At which biaxial strain in the (0001) plane does the density of TaWSe4 (P-3m1) reach 8.68 g/cm³, within 0.01 g/cm³? Calculations with r2SCAN+D3(BJ) in VASP answer this. Only the values -0.5, 0, +0.5 and +1 % can be sampled in the calculations.

A first run at 0 % yields 8.82 g/cm³. The value is too high at this point. We moved to +0.5 %, since stretching a crystal usually lowers its density. The new value is 8.75 g/cm³.

From a straight line through the last two points, the target lies at about +1.00 %. The run at +1 % gives 8.68 g/cm³. This is within the tolerance of the target. The search ends here.